# Screening crystals that contain antimony by transverse speed of sound

For 12 crystals that contain antimony, PBEsol calculations in Quantum ESPRESSO determine the transverse speed of sound one crystal at a time until one matches 1.98 km/s within 0.04 km/s. Below, we list the mean atomic mass that is already known for each candidate.

```
candidate       structure  mean atomic mass (u)
Al3SbAs2            I-4m2                 58.76
Ga2SbP              P-4m2                 73.05
Sc4Ni3PdSb4         P-43m                 79.11
In4Sb3P             P-43m                106.94
In4SbAs2P           P-42m                 95.23
Tl3SbSe3              R3m                138.83
MgPdSb       half-Heusler                 84.16
Sr4Sb2O            I4/mmm                 87.14
In2SbP              P-4m2                 95.59
LiBeSb             P4/nmm                 45.90
Y3ScPt4Sb4          P-43m                131.59
MoSb              WC type                108.86
```

Earlier results for crystals that contain antimony show that those with a higher mean atomic mass mostly have a lower transverse speed of sound. This guides the choice among the candidates.

1. For In4SbAs2P, the first candidate, the calculation yields 2.13 km/s.
2. Since the value is too high, we move to a higher mean atomic mass and calculate In4Sb3P (106.94 u), which yields 2.00 km/s.

This crystal meets the target, and the search ends.